Using VASP 6.6.1 with PBEsol, we screen 15 crystals that contain lead one by one for a mean nearest-neighbour distance of 2.5745 Å within 0.0500 Å.

Already known for all candidates is the mean atomic mass, shown below.

```json
[
  {"candidate": "Pb10Te5SeS4 (Cmmm)", "mean atomic mass (u)": 145.9},
  {"candidate": "Cd3Au9SnPb2 (R3)", "mean atomic mass (u)": 176.2},
  {"candidate": "PbCO3 (Pnma)", "mean atomic mass (u)": 53.4},
  {"candidate": "ZrGePbO6 (P2)", "mean atomic mass (u)": 51.9},
  {"candidate": "NbPb2B (R3m)", "mean atomic mass (u)": 129.5},
  {"candidate": "CaVPbO4 (I4mm)", "mean atomic mass (u)": 51.7},
  {"candidate": "Sn2PbC3 (P3m1)", "mean atomic mass (u)": 80.1},
  {"candidate": "SiPbSb2 (P3m1)", "mean atomic mass (u)": 119.7},
  {"candidate": "AgPb (P4/nmm)", "mean atomic mass (u)": 157.5},
  {"candidate": "Pb3SbP (Pmm2)", "mean atomic mass (u)": 154.9},
  {"candidate": "GePb4C3 (P-4m2)", "mean atomic mass (u)": 117.2},
  {"candidate": "BaPb2 (CdI2 type)", "mean atomic mass (u)": 183.9},
  {"candidate": "Hf2Ni2SiPb (P-4m2)", "mean atomic mass (u)": 118.3},
  {"candidate": "BaCu4PbO4 (I-4m2)", "mean atomic mass (u)": 66.3},
  {"candidate": "Sr3PbF8 (C2/m)", "mean atomic mass (u)": 51.8}
]
```

Earlier results show that crystals that contain lead with a higher mean atomic mass mostly have a larger mean nearest-neighbour distance. The selection follows this trend. We start with CaVPbO4, whose mean nearest-neighbour distance comes out as 2.0565 Å. Since the value lies below the target, we turn to GePb4C3, whose mean atomic mass is higher at 117.2 u. It gives 2.3651 Å. From a straight line through the last two points, the target lies at a mean atomic mass near 161.6 u. We calculate AgPb (157.5 u) and obtain 2.9396 Å. A linear estimate places the target near a mean atomic mass of 131.9 u. The closest remaining candidate, NbPb2B at 129.5 u, yields 2.5659 Å. The search stops here: this is the crystal sought.